### Identifying a crystal with a prescribed band gap among crystals of space group Imm2

We searched among 11 crystals of space group Imm2 for one with a band gap of 2.4 eV, within 0.1 eV, calculating the band gap with PBEsol+D3(BJ) in GPAW for one candidate at a time. The geometries underlying these results were relaxed with r2SCAN in a preceding step. Each candidate's mean atomic mass was known beforehand and is given in the table below.

```json
[
  {"candidate": "Cd3Te2Se", "mean atomic mass (u)": 111.9},
  {"candidate": "B3Sb2As", "mean atomic mass (u)": 58.5},
  {"candidate": "In3As2N", "mean atomic mass (u)": 84.7},
  {"candidate": "Si2GeSnC2", "mean atomic mass (u)": 45.3},
  {"candidate": "Al2InAsP2", "mean atomic mass (u)": 50.9},
  {"candidate": "CsRbAl2As2O7", "mean atomic mass (u)": 41.1},
  {"candidate": "Al5SbAs4", "mean atomic mass (u)": 55.6},
  {"candidate": "NaNO2", "mean atomic mass (u)": 17.2},
  {"candidate": "BaSrSn2Se6", "mean atomic mass (u)": 93.6},
  {"candidate": "Mg2Cd3O5", "mean atomic mass (u)": 46.6},
  {"candidate": "Ga5As3P2", "mean atomic mass (u)": 63.5}
]
```

Earlier results for crystals of space group Imm2 link a higher mean atomic mass to a smaller band gap in most cases, and this tendency served as a guide in choosing among them.

The search started with Al5SbAs4, whose band gap comes out as 0.8 eV.

The value falls short of the target, and we therefore selected NaNO2, whose mean atomic mass of 17.2 u is lower. Its calculation gives 2.4 eV.

This candidate is accordingly the crystal in question, which brought the search to an end.